Search among crystals of space group C2/m for a crystal with a set effective electron mass

Among 11 crystals of space group C2/m, a crystal with an effective electron mass of 0.152 mₑ, within 0.010 mₑ, is sought. Candidates are calculated one after the other with LDA in CP2K. The structures used here had been relaxed beforehand with PBE.

Below, the candidates are listed together with their minimum direct gap, known from earlier calculations.

| candidate | minimum direct gap (eV) |
|---|---|
| MgTiO3 | 2.793 |
| Si3SnO8 | 2.830 |
| MgSiO3 | 4.606 |
| Zn2P2O7 | 3.929 |
| Sc7InN8 | 0.347 |
| Ti3Bi4O12 | 2.188 |
| Zn2As2O7 | 2.001 |
| InCu7O4 | 0.694 |
| LaInCu2O4 | 0.976 |
| ScGaO3 | 3.131 |
| BiSbTe2S | 0.344 |

In choosing candidates, use is made of earlier results for crystals of space group C2/m, in which a larger effective electron mass was mostly found where the minimum direct gap was larger.

1. A first calculation was made for Zn2P2O7, giving 0.412 mₑ.
2. Since the result was too high, ScGaO3 was chosen next for its smaller minimum direct gap of 3.131 eV. A value of 0.424 mₑ was obtained.
3. With ScGaO3, the result moved in the wrong direction, contrary to the rule of thumb. The minimum direct gap alone is evidently not decisive, and the search was carried on. Since the result was too high, MgTiO3 was chosen next for its smaller minimum direct gap of 2.793 eV. A value of 2.652 mₑ was obtained.
4. Contrary to the rule of thumb, MgTiO3 gave a value further from the target, which shows that the minimum direct gap does not decide the matter alone. The search was then continued. Since the result was too high, BiSbTe2S was chosen next for its smaller minimum direct gap of 0.344 eV. A value of 0.146 mₑ was obtained.

The target of 0.152 mₑ is met by this crystal, so the search is ended here.